Goal: among 10 crystals of space group C2/c, find one with a band gap of 1.62 eV, within 0.10 eV. Band gap is calculated one candidate at a time with PBEsol in GPAW. For each candidate, formation energy is already known from earlier calculations:

```
candidate  formation energy (eV/atom)
Rb3Bi2                         −0.327
ScInSi2O7                      −2.737
FeAs4                          −0.146
MoP4                           −0.421
AlCo2Cu                        −0.101
LuScTi2O7                      −3.338
K3Bi2                          −0.345
Na3Bi2                         −0.312
CaSn2O5                        −2.013
Al2O3                          −2.906
```

Earlier results for crystals of space group C2/c show that a higher formation energy mostly comes with a smaller band gap. This guides the choice of candidate.

Starting point AlCo2Cu, result 0.00 eV.

The result is below target, so CaSn2O5, with a lower formation energy of −2.013 eV/atom, is next. It gives 1.64 eV.

Match found after two runs: this is the crystal that was sought.